Which of 12 crystals of two elements has a density of 2.8 g/cm³, to within 0.5 g/cm³? To answer this, the density is calculated for one candidate at a time, with PET-OMAD-S in UPET. For each candidate we already know the mean atomic mass, as listed below.

| candidate | structure | mean atomic mass (u) |
|---|---|---|
| BaH2 | fluorite | 46 |
| WMo4 | R-3m | 114 |
| OsB2 | P6_3/mmc | 71 |
| Ta8Au | I4/mmm | 183 |
| Si13Ge | R3m | 31 |
| TaP2 | I4/mmm | 81 |
| CsH | rock salt | 67 |
| TiPd2 | I4/mmm | 87 |
| InAu2 | P6_3/mmc | 170 |
| NbN | P-62m | 53 |
| NaCd | Pmmn | 68 |
| NiO | P4_2/mmc | 37 |

For crystals of two elements, previous results indicate that the density is mostly higher where the mean atomic mass is higher. The search makes use of this when choosing the next crystal.

The first candidate is InAu2, whose density comes out as 15.1 g/cm³. Since the value exceeds the target, the next candidate should have a lower mean atomic mass. This is NbN, at 53 u, which yields 7.9 g/cm³. The result is above the target. We therefore move to a lower mean atomic mass and take Si13Ge (31 u), which gives 2.6 g/cm³. This is the crystal that was sought, so the search stops after three runs.